Matching a chosen electron affinity within films with (001) faces

The question is which of 14 films with (001) faces has an electron affinity of 1.8 eV, to within 0.2 eV. The electron affinity is calculated for one candidate at a time with PBE in PySCF 2.15.1.

The band gap of each candidate is known from earlier calculations:

```
candidate      crystal structure                     film  band gap (eV)
BaS(001)               rock salt                   12.9 Å            2.2
Ba2Sr3O5(001)                  –  13 Å, Ba at the surface            1.6
Rb2KF3(001)                    –   8 Å, Rb at the surface            4.9
KNa2F3(001)                    –   8 Å, Na at the surface            4.7
SnS2(001)                  Fd-3m                    5.3 Å            1.0
Sr3Ca2O5(001)                  –  13 Å, Ca at the surface            3.0
SrO(001)                       –  13 Å, Sr at the surface            2.7
KF(001)                        –    8 Å, K at the surface            5.2
Ge(001)                  diamond          7.2 Å, H-capped            1.5
Sr3Mn2O5(001)                  –  13 Å, Mn at the surface            0.7
EuS(001)               rock salt                    5.8 Å            0.3
MgTe(001)                      –  12 Å, Te at the surface            0.6
Mg2TeSe(001)                   –  12 Å, Se at the surface            0.9
PbS(001)               rock salt                   15.0 Å            0.9
```

Previous results suggest that, for films with (001) faces, the electron affinity is mostly smaller where the band gap is larger. Candidates are picked with this in mind. A first run on PbS(001) returns an electron affinity of 3.5 eV. Since that is too high, SrO(001) is run next for its larger band gap (2.7 eV). It gives 0.8 eV. Linear estimate from the last two results: a band gap of about 2.0 eV. The closest remaining candidate is BaS(001), at 2.2 eV, which gives 1.9 eV. This crystal is the one sought, and the search ends.